**Finding a crystal with a wanted ionisation energy among sheets that contain germanium**

Which of 13 sheets that contain germanium has an ionisation energy of 5.318 eV, within 0.050 eV? The ionisation energy is calculated with HSE06 in VASP 6.6.1, one candidate at a time. The calculations start from structures already relaxed with rev-vdW-DF2. Each candidate's band gap is known from earlier calculations and appears in the following table.

```json
[
  {"candidate": "GeBi2Te4", "form": "2 layers", "band gap (eV)": 1.0},
  {"candidate": "Sc2Ge2S5", "form": "2 layers", "band gap (eV)": 1.4},
  {"candidate": "Ge3SnSe4", "form": "2 layers", "band gap (eV)": 1.3},
  {"candidate": "GeTe", "form": "single layer", "band gap (eV)": 0.5},
  {"candidate": "La2GeI2", "form": "3 layers", "band gap (eV)": 0.7},
  {"candidate": "GeS", "form": "single layer", "band gap (eV)": 2.3},
  {"candidate": "Sc2Ge2Se5", "form": "2 layers", "band gap (eV)": 1.3},
  {"candidate": "GeSb2Te4", "form": "2 layers", "band gap (eV)": 0.6},
  {"candidate": "GeC", "form": "5 layers", "band gap (eV)": 1.2},
  {"candidate": "GeSe", "form": "5 layers", "band gap (eV)": 1.3},
  {"candidate": "TiGeO3", "form": "2 layers", "band gap (eV)": 2.4},
  {"candidate": "Ge2BiSbSe5", "form": "turned 180°, Se over Sb", "band gap (eV)": 0.7},
  {"candidate": "Ge2TeSe", "form": "single layer", "band gap (eV)": 0.9}
]
```

Within sheets that contain germanium, band gap and ionisation energy mostly rise together in earlier results, with a larger band gap giving a higher ionisation energy. This guides which candidate comes next. Ge2TeSe comes first. Its ionisation energy is 4.405 eV. Since the value is too low, GeS follows, with its larger band gap of 2.3 eV. The result is 5.384 eV. Too high, so the search moves to a smaller band gap. Sc2Ge2S5, at 1.4 eV, gives 6.222 eV. Contrary to the rule of thumb, Sc2Ge2S5 lands further from the target. Band gap alone does not decide the outcome, and the search continues. Since the value is too high, GeBi2Te4 follows, with its smaller band gap of 1.0 eV. The result is 5.166 eV. A straight line through the last two results puts the target at a band gap of about 1.1 eV. Of those left, GeC comes nearest (1.2 eV), and it gives 5.338 eV. It is therefore the crystal that was sought, and no further candidates need checking.